## CoNiPd2Ge4 (Pm): volume per atom as a function of biaxial strain in the (001) plane

The question is at which biaxial strain in the (001) plane the volume per atom of CoNiPd2Ge4 (Pm) reaches 14.27 Å³, within 0.02 Å³. Calculations with PBEsol in VASP 6.6.1 answer it. Runs are available only at the following settings: -1, 0, +1 and +2 %.

At 0 % the result is 14.40 Å³.

The result up to now is too high. The relevant fact is that stretching a crystal usually gives it more volume. This points toward −1 %. At −1 % the value is 14.28 Å³.

The tolerance is met. The search is complete after two runs.